# Selecting crystals of space group Fm-3m by their formation energy: a worked example

We search 13 crystals of space group Fm-3m for one with a formation energy of −1.0342 eV/atom, within 0.1000 eV/atom. One candidate at a time is calculated with LDA in GPAW.

The table below lists the mean nearest-neighbour distance for each candidate. These values come from earlier calculations.

```
candidate   mean nearest-neighbour distance (Å)
Ti6AlSnC2                                2.2375
Cs2NbSbO6                                2.1852
Cs2InTlF6                                2.3463
Sc6InSnB2                                2.4700
Ba2TaGaO6                                2.1502
Sr2TiSnO6                                2.1057
FePb2I6                                  2.7610
BaSrTi2O6                                2.1147
Ba2ZnMoO6                                2.1050
Sr2TiMnSe6                               2.5967
Zn6Mo                                    2.6444
Mg2ZrSnO6                                2.1467
CaLi6Cl8                                 2.5428
```

Among crystals of space group Fm-3m, a larger mean nearest-neighbour distance mostly goes with a higher formation energy, as earlier results show. We use this to choose among the candidates.

Candidate 1 is Ba2TaGaO6, with a calculated formation energy of −3.1129 eV/atom.

To raise the result, we choose a larger mean nearest-neighbour distance. The candidate CaLi6Cl8 (2.5428 Å) gives −2.1194 eV/atom.

The result is below the target. The next choice is a crystal with a larger mean nearest-neighbour distance: FePb2I6, at 2.7610 Å. It gives −0.5450 eV/atom.

Linear estimate from the last two results: mean nearest-neighbour distance about 2.6932 Å. The nearest remaining candidate, Zn6Mo at 2.6444 Å, gives −0.0165 eV/atom.

Zn6Mo gives a result further from the target, although the rule of thumb suggested otherwise. Other factors besides the mean nearest-neighbour distance play a role. The search continues. To lower the result, we choose a smaller mean nearest-neighbour distance. The candidate Sr2TiMnSe6 (2.5967 Å) gives −1.0557 eV/atom.

This matches the target of −1.0342 eV/atom within the tolerance, so this crystal is the one we are looking for.